Target: a lattice parameter a of 4.4836 Å for Hg3Te2Se (I-4m2), with a tolerance of 0.0090 Å. The setting to vary is the pressure, and the calculations use PET-OMat-S in UPET. We can only run the calculations at 0, 2, 4 and 6 GPa.

At 0 GPa, the first result is 4.6157 Å.

Because pressure usually shortens the lattice parameters and the current value is too high, the next setting to try is 2 GPa. This yields 4.5436 Å.

From the last two runs, a linear estimate points to 3.7 GPa. Rounding to the nearest available setting, we run at 4 GPa and obtain 4.4884 Å.

The result matches the target within the tolerance, so we stop here.